**Searching crystals that contain beryllium for a given minimum direct gap**

The aim is to find, among 10 crystals that contain beryllium, one with a minimum direct gap of 10.887 eV, within 0.300 eV. Candidates are calculated one by one with GLLB-SC in GPAW. The structures used here are r2SCAN relaxations. Each candidate's mean atomic mass, known beforehand, is given below.

```
candidate,mean atomic mass (u)
BeTeO4 (I-4),33.4
Be4TeSe3 (P-43m),50.1
BeF2 (P3_121),15.7
ZnBe2Br6 (C222),62.5
BeO (P4_2/mnm),12.5
Be2SiSnP4 (I-4),36.1
BeSe (P4_2/mnm),44.0
BeCd5SeS5 (Cm),67.5
BeS (P4_2/mnm),20.5
MgBeSe2 (P3m1),47.8
```

Among crystals that contain beryllium, a higher mean atomic mass has mostly gone with a smaller minimum direct gap in earlier results. The choice follows this trend.

First: BeS. Result: 5.937 eV. Below the target. BeO has a lower mean atomic mass, 12.5 u, and gives 10.952 eV. A match. Search finished after two runs.